The task is to find, among 11 crystals of three elements, a crystal whose minimum direct gap is 1.846 eV to within 0.100 eV. The minimum direct gap is computed with LAK in VASP, one crystal after another. Before the calculations, all structures were relaxed with a different method, PBEsol.

The table lists the mean atomic mass of the candidates, which is known in advance.

| candidate | mean atomic mass (u) |
|---|---|
| CuReO4 (Fd-3m) | 52 |
| CdPb5Te6 (C2/m) | 160 |
| Ag3PS4 (Pmn2_1) | 60 |
| Ge3Sn3N8 (P-6) | 49 |
| AlInP2 (R3m) | 51 |
| TiCdAs2 (R3m) | 78 |
| MgMoO4 (Cmcm) | 31 |
| MgSiO3 (Cm) | 20 |
| TiCdBi2 (R3m) | 145 |
| ZrHf3O8 (I-42m) | 63 |
| SrZrO3 (Imma) | 45 |

For crystals of three elements, earlier results suggest a simple rule: a higher mean atomic mass usually means a smaller minimum direct gap. We let this rule steer the search.

Starting with TiCdAs2, we find a minimum direct gap of 1.013 eV. With the value too low, the next choice is CuReO4, which has a lower mean atomic mass of 52 u and gives 1.868 eV. With 1.868 eV, CuReO4 is close enough to 1.846 eV. The search took two runs.